Among 11 films with (11-20) faces, we look for one with a surface energy of 0.542 J/m², within 0.100 J/m². Each candidate is calculated in turn, using r2SCAN in the unnamed code.

Earlier calculations give the following values of mean nearest-neighbour distance for the candidates.

| candidate | crystal structure | film | mean nearest-neighbour distance (Å) |
|---|---|---|---|
| ThCd2(11-20) | P6/mmm | 7.5 Å | 3.0904 |
| TiTaNbC3(11-20) | P3m1 | 4.6 Å | 2.1364 |
| TiNbC(11-20) | P3m1 | 6.1 Å | 2.0647 |
| AlGa3InP5(11-20) | R3m | 5.9 Å | 2.3545 |
| TiCrC2(11-20) | R-3m | 4.4 Å | 1.9768 |
| Sc2SeC(11-20) | R3m | 5.7 Å | 2.1976 |
| MgZn4Te5(11-20) | R3m | 6.5 Å | 2.6148 |
| Ga2SbAs(11-20) | P3m1 | 4.2 Å | 2.4458 |
| GaBiTeO6(11-20) | P312 | 10.4 Å | 1.9356 |
| SnPb3O6(11-20) | R-3 | 5.9 Å | 2.0801 |
| AlGa2In2Sb5(11-20) | R3m | 9.0 Å | 2.6997 |

We choose with a rule drawn from earlier results for films with (11-20) faces: a larger mean nearest-neighbour distance mostly means a lower surface energy.

We calculate TiCrC2(11-20) first and obtain 3.116 J/m².

To bring the value down, we pick AlGa2In2Sb5(11-20), whose mean nearest-neighbour distance of 2.6997 Å is larger. This yields 0.472 J/m².

So this crystal is the answer, matching 0.542 J/m² closely enough.